Calculations with rev-vdW-DF2 in Quantum ESPRESSO 7.5 are used to determine the biaxial strain in the (010) plane at which BN (Fmm2) has a minimum optical phonon frequency of 735.7 cm⁻¹, to within 2.0 cm⁻¹. It should be kept in mind that the calculations were restricted to -3.6, -2.4, -1.2 and 0 %.

We begin at 0 %, where the calculation yields 743.2 cm⁻¹. Starting from an end setting, the search obtained a value above the target, so only settings on the opposite side remain under consideration. Of these, -2.4 % is taken next and gives 725.8 cm⁻¹. Fitting a straight line to the last two results gives an estimate of about -1.0 %. The nearest available choice is -1.2 %, where the calculation returns 736.0 cm⁻¹. That result is close enough to the target, so no further runs are needed. In total the search took three runs.